**Screening crystals of space group I-4m2 for a target maximum zone-centre phonon frequency without LO shift**

I looked for a maximum zone-centre phonon frequency without LO shift of 427 cm⁻¹, within 20 cm⁻¹, among 15 crystals of space group I-4m2. Each candidate was calculated in turn, using PET-OMat-S in UPET.

These are the bulk moduli from earlier calculations, one per candidate.

| candidate | bulk modulus (GPa) |
|---|---|
| NbAl2Ni | 134.8 |
| Si4Ge2SnC3 | 113.8 |
| Si2SnC3 | 174.0 |
| TiSi2C3 | 183.9 |
| GaIn2Bi3 | 32.5 |
| Ga2InSbN2 | 81.7 |
| La2Ga5In5Co | 42.5 |
| Zn4CdO5 | 119.7 |
| GaIn2As3 | 51.5 |
| Ga2InN3 | 146.8 |
| Si4Ge5Sn | 64.9 |
| CaMnCoP2 | 74.1 |
| VSi2BiO8 | 156.4 |
| Al3PN2 | 139.6 |
| KMnIrAs2 | 38.6 |

Among crystals of space group I-4m2, a higher bulk modulus mostly goes with a higher maximum zone-centre phonon frequency without LO shift. That guides the choice here.

La2Ga5In5Co came first, with a result of 240 cm⁻¹.

Too low. Next was Ga2InSbN2, with a higher bulk modulus of 81.7 GPa. The result was 461 cm⁻¹.

A linear estimate from the last two results points to a bulk modulus near 75.7 GPa. The closest remaining candidate is CaMnCoP2 (74.1 GPa). The result was 417 cm⁻¹.

The answer is CaMnCoP2, with 417 cm⁻¹. I needed three runs in total.